The target is a surface energy of 2.39 J/m², within 0.09 J/m², among 12 films with (111) faces. We evaluate the candidates singly with PBEsol in VASP.

From earlier calculations, the mean nearest-neighbour distance of each candidate is known:

| candidate | crystal structure | film | mean nearest-neighbour distance (Å) |
|---|---|---|---|
| MnNi3(111) | Cu3Au type | 4.0 Å | 2.42 |
| InPt3(111) | Cu3Au type | 4.6 Å | 2.74 |
| LuIn3(111) | Cu3Au type | 7.8 Å | 3.14 |
| FeCo3(111) | Cu3Au type | 8.0 Å | 2.42 |
| Zr(111) | fcc | 10.3 Å | 3.05 |
| GaNi3(111) | Cu3Au type | 6.1 Å | 2.45 |
| AuPd3(111) | Cu3Au type | 6.8 Å | 2.76 |
| W(111) | bcc | 6.4 Å | 2.62 |
| Al3Rh(111) | Cu3Au type | 17.7 Å | 2.63 |
| Ni3Ge(111) | Cu3Au type | 8.1 Å | 2.46 |
| Cu(111) | fcc | 12.3 Å | 2.51 |
| Ta(111) | bcc | 13.3 Å | 2.74 |

The choice follows a trend in earlier results for films with (111) faces: a larger mean nearest-neighbour distance usually comes with a lower surface energy.

1. For Cu(111), the first candidate, we obtain a surface energy of 1.59 J/m².
2. The value falls short, so we move to MnNi3(111), with a smaller mean nearest-neighbour distance of 2.42 Å. It returns 2.35 J/m².

It is the crystal the search is after, so no further candidate is checked.